The transverse speed of sound was to come to 2.204 km/s, within 0.030 km/s, for one of 9 crystals of four elements. The candidates were calculated singly with Stillinger-Weber in LAMMPS 22 Jul 2025.

The candidates, with their volume per atom from earlier calculations, were as follows.

| candidate | structure | volume per atom (Å³) |
|---|---|---|
| ZnCd3Se3S | Amm2 | 25.596 |
| ZnCd5SeS5 | P31m | 24.438 |
| Zn5HgTe3Se3 | P3m1 | 26.215 |
| CdHg3Te2S2 | Cmm2 | 29.077 |
| ZnCd2Te2Se | I-4m2 | 29.916 |
| Zn2HgSe2S | I-4m2 | 23.529 |
| Zn2CdHg2Te5 | Imm2 | 31.513 |
| Zn5Hg3SeS7 | P3m1 | 22.066 |
| Cd8Te6SeS | Cm | 31.906 |

For crystals of four elements, a larger volume per atom had mostly gone with a lower transverse speed of sound in earlier results, and this was used to decide which candidate to try.

First, CdHg3Te2S2 was calculated: 1.585 km/s. Too low, so the search moved to a smaller volume per atom, choosing Zn2HgSe2S at 23.529 Å³. It gave 2.105 km/s. From the last two results, a linear estimate placed the target near a volume per atom of 22.473 Å³. The candidate closest to this, Zn5Hg3SeS7 with 22.066 Å³, gave 2.205 km/s. Zn5Hg3SeS7 gave 2.205 km/s, which met the target. In all, three runs were made.